Search over 9 crystals of space group P1 that contain chlorine for a band gap of 4.56 eV within 0.10 eV. Method: PBE+D3(BJ) in VASP, one candidate per run.

Each candidate's mean atomic mass is known beforehand and given below.

```
candidate,mean atomic mass (u)
H5C2Cl,8.06
MgH16Cl2O8,8.86
H12C4Cl3,8.76
H14C4N10Cl2O,9.33
H3CCl,10.10
H4C6NClO2,11.25
H21ClO10,6.77
Cl,35.45
WBrCl3O,64.35
```

In earlier results for crystals of space group P1 that contain chlorine, mean atomic masses and band gaps mostly move in opposite directions, a higher mean atomic mass going with a smaller band gap. This guides the choice. The first run, for H14C4N10Cl2O, gives 4.13 eV. The result is too low. H21ClO10, with the lower mean atomic mass of 6.77 u, follows and gives 4.47 eV. So this crystal is the one sought.